At which biaxial strain in the (001) plane does the density of HfNbN2 (Cm) reach 11.20 g/cm³, within 0.02 g/cm³? Calculations with PET-MAD-S 1.6 in UPET 0.3.1 answer this. Runs can only be done at -1, 0, +1 and +2 %. Nothing in between is available.

We start at 0 % and obtain 11.03 g/cm³. The value so far is too low. Since stretching a crystal usually lowers its density, the next run moves to -1 %, which gives 11.19 g/cm³. The target of 11.20 g/cm³ is met within the tolerance, and the search finishes after two runs.